## Which biaxial strain in the (110) plane gives LiZnN (half-Heusler) the wanted band gap

The question is at which biaxial strain in the (110) plane the band gap of LiZnN (half-Heusler) reaches 1.125 eV, within 0.010 eV. I answered it with r2SCAN+D3(BJ) calculations in GPAW. All geometries come from an earlier relaxation with PBEsol. Calculations can only be done at -0.8, 0, +0.8 and +1.6 %.

Starting at 0 %, the result is 1.086 eV. The value is below the target. With a single point the direction is unknown, so I tried +0.8 % next, which gives 1.006 eV. This step took the value away from the target, so the next setting is −0.8 %, in the other direction. It gives 1.124 eV. With this result inside the tolerance, the search is complete after three runs.